## AlB3N4 (P-4m2): finding the biaxial strain in the (110) plane that gives the wanted in-plane stress

Here we look for a biaxial strain in the (110) plane that brings the in-plane stress of AlB3N4 (P-4m2) to -23.70 GPa. The tolerance is 2.00 GPa. The runs use r2SCAN in VASP. Pick from -3, -1.5, +1.5 and +3 %. Those are the only settings we can run.

The first run, at -1.5 %, gives -10.82 GPa. The last value was too high. Since more stretching needs more tensile stress, the right move is toward -3 %. The result there is -22.84 GPa. Target met: -3 % gives -22.84 GPa. In total we made two runs.